The target is a minimum direct gap of 1.85 eV, within 0.07 eV, among 12 crystals that contain lead. Each candidate's minimum direct gap is calculated in turn with PBEsol in FLEUR.

Below is the mean atomic mass of each candidate, which is already known.

```
candidate   structure  mean atomic mass (u)
Pb2TeS           R-3m                   144
CsRbPb2Cl6     P4/mmm                    85
Ba2ZrPbO6        I4/m                    67
PbTiO3           Amm2                    61
Pb2SeS           R-3m                   131
Sr2PbO4          Pbam                    64
PbF2         fluorite                    82
ScNbPb2O6      P4/mmm                    65
Ba3PbS4         Pm-3m                    93
Ba2HfPbO6        I4/m                    76
TiSnPb2O6        P4mm                    68
CsPbI3         P4/mbm                   144
```

Earlier results for crystals that contain lead point to a rule that holds for most of them: a higher mean atomic mass goes with a smaller minimum direct gap. The candidates were picked on that basis.

Ba2ZrPbO6 comes first. The calculation gives 2.21 eV. Above the target. Ba2HfPbO6 has a higher mean atomic mass, 76 u, and gives 2.28 eV. Contrary to expectation from mean atomic mass, the result for Ba2HfPbO6 lies further from the target. The search continues with another candidate. Since the value is too high, the next choice is CsRbPb2Cl6, whose mean atomic mass is higher at 85 u. The result is 1.82 eV. This is the crystal in question. The search is finished after three runs.